### Choosing the biaxial strain in the (0001) plane for Zn5Hg2TeS6 (R3m) to reach a set strain normal to the plane

Which biaxial strain in the (0001) plane gives Zn5Hg2TeS6 (R3m) a strain normal to the plane of -2.125 %, within 0.200 %? To find out, we ran Stillinger-Weber calculations in LAMMPS 22 Jul 2025 at several settings. Only the settings -2, -1, +1 and +2 % were available for the runs.

A first calculation at -1 % gives a value of 1.041 %. Because a crystal that is stretched in a plane usually gets thinner across it, a result that is too high tells us which side of the range to try next. We therefore choose +1 % and obtain -1.008 %. From a straight line through the latest two values, the target falls at roughly +2.1 %. Running the nearest setting, +2 %, gives -1.986 %. Since this matches the target of -2.125 % within the tolerance, no further runs are needed.